For 11 crystals that contain strontium, r2SCAN calculations in GPAW determine the volume per atom one crystal at a time until one matches 14.557 Å³ within 0.600 Å³.

We already know the mean atomic mass of every candidate, as the following table shows.

| candidate | structure | mean atomic mass (u) |
|---|---|---|
| SrMg | CsCl type | 56.0 |
| SrMnSn | P4/nmm | 87.1 |
| Sr2SeS | P4/mmm | 71.6 |
| Sr3PbO | Pm-3m | 97.2 |
| Sr2NbPbO6 | P4/mmm | 57.1 |
| Sr2ZnP2 | I4/mmm | 60.5 |
| SrCaZr2O6 | Imm2 | 40.6 |
| SrGeTeSe6 | P312 | 84.6 |
| Sr2TiPbO6 | P4/mmm | 52.6 |
| Sr2SnO4 | I4/mmm | 51.1 |
| SrAl2P2 | P6_3/mmc | 40.7 |

Among crystals that contain strontium, a higher mean atomic mass mostly goes with a larger volume per atom, according to earlier results. The search uses this to pick candidates.

SrGeTeSe6 comes first and gives a volume per atom of 29.039 Å³. That is too high, so the next candidate has a lower mean atomic mass: Sr2SnO4, at 51.1 u. It gives 14.817 Å³. With this result inside the tolerance, the search is complete.